We want the lattice parameter a of MgSnO2 (P4mm) to come to 3.813 Å, give or take 0.003 Å, and we look for the pressure that does this. Each run is a PBE+D3(BJ) calculation in GPAW. The available settings are 0, 2, 4 and 6 GPa, and no others can be used for a run.

The first run, at 0 GPa, gives 3.854 Å. The value so far is too high. Since pressure usually shortens the lattice parameters, the next run uses 4 GPa, which gives 3.814 Å. With this, we are within the tolerance of the target, and no further runs are needed.